### Finding a target ionisation energy among films that contain titanium

Among 12 films that contain titanium, I searched for an ionisation energy of 6.962 eV within 0.100 eV, running PBEsol in GPAW for one candidate at a time. The table lists the band gap for each candidate, from previous calculations.

```
candidate       crystal structure                    film  band gap (eV)
TiSiC2(11-20)              P6_3mc                   4.8 Å           0.16
TiSiN2O(010)                   Cc                  11.6 Å           1.86
TiPdSi2(010)               Pmc2_1                   4.8 Å           0.18
TiGeO4(100)                  Imm2                   5.6 Å           3.76
Ti3V2O10(001)                   –   7 Å, V at the surface           0.22
HfTiSe4(110)             I4_1/amd                  12.5 Å           0.76
Li2TiO3(010)                 Immm                   7.9 Å           3.08
Ti2SiO3(11-20)                  –  8 Å, Si at the surface           0.34
TiO2(001)                    Pbcn                  12.2 Å           2.46
Ti3SO5(001)                     –  14 Å, S at the surface           1.95
TiZnO3(0001)                  R-3                  18.4 Å           3.10
Cs2TiCl6(111)               Fm-3m                   5.9 Å           2.38
```

Among films that contain titanium, a larger band gap has mostly gone with a higher ionisation energy in earlier results, so the search uses that.

First candidate: TiGeO4(100), with an ionisation energy of 7.910 eV.

The result is too high. TiO2(001), whose band gap is 2.46 eV and so smaller, gives 6.905 eV.

This crystal meets the target within the tolerance. Total: two runs.